## Setting the volume per atom of ZrSiO4 (R-3m) by adjusting the pressure

At which pressure does the volume per atom of ZrSiO4 (R-3m) reach 22.42 Å³, within 0.07 Å³? Calculations with rigid-ion Morse in LAMMPS answer this. The available settings are 0, 2, 4 and 6 GPa, and no other values can be run.

We start at 0 GPa. The result is 23.87 Å³.

The value so far is too high. Since pressure lowers the volume per atom, the next setting to try is 2 GPa, which gives 23.33 Å³.

A linear estimate based on the last two runs gives about 5.4 GPa. Running at the nearest setting, 6 GPa, yields 22.41 Å³.

This is within the tolerance of the target, so the search ends here.

The table below lists every run described above, in the order in which it was made.

```
pressure (GPa)	volume per atom (Å³)
0	23.87
2	23.33
6	22.41
```